# Finding the biaxial strain in the (100) plane that gives ScTaO4 (P2/c) the wanted volume per atom

Problem: at which biaxial strain in the (100) plane does the volume per atom of ScTaO4 (P2/c) reach 11.863 Å³, to within 0.010 Å³? We answer this with PET-OMat-S calculations in UPET. Keep in mind that calculations are available only at -0.8, 0, +0.8 and +1.6 %, so the answer has to be one of these settings.

The first run, at 0 %, gives 11.955 Å³. So far the result is too high. Recall that stretching a crystal usually gives it more volume. Following that, we try -0.8 % next and obtain 11.866 Å³. That is close enough to the target of 11.863 Å³, and the search ends after two runs.